For TaN (WC type), which strain along [1-100] under uniaxial stress gives a volume per atom of 10.678 Å³, within 0.007 Å³? We answer this with calculations in the unnamed plane-wave code, using PBEsol. Runs are possible at 0, +0.75, +1.5 and +2.25 % and at no other settings.

We begin at 0 %, which gives 10.628 Å³. As things stand the result is too low. We know that stretching a crystal usually gives it more volume, and this points towards +1.5 %. That setting gives 10.721 Å³. The last two points, joined by a straight line, reach the target at about +0.81 %. The closest available setting, +0.75 %, gives 10.674 Å³. This is within the tolerance of the target, and the search is complete.

Below, the runs just described are listed in the order in which they took place.

```
strain (%)  volume per atom (Å³)
0                         10.628
1.5                       10.721
0.75                      10.674
```